Finding the biaxial strain in the (001) plane that gives Co2Pt2Si3Ge (Pm) its target in-plane stress

We want the biaxial strain in the (001) plane at which the in-plane stress of Co2Pt2Si3Ge (Pm) comes to −7.917 GPa, give or take 0.700 GPa, and we are finding it with PET-MAD-S 1.6 in UPET. Runs are only possible at -2.4, -1.2, +1.2 and +2.4 %.

First up is the run at +2.4 %, which gives 6.128 GPa. Our current value is too high, and more stretching needs more tensile stress. That tells us which side to search, so the next setting was +1.2 %, giving 3.292 GPa. A straight line through the last two runs reaches the target at about −3.5 %. The nearest setting we can use is −2.4 %, which gives −7.758 GPa. This meets the target: −2.4 % gives −7.758 GPa, after three runs.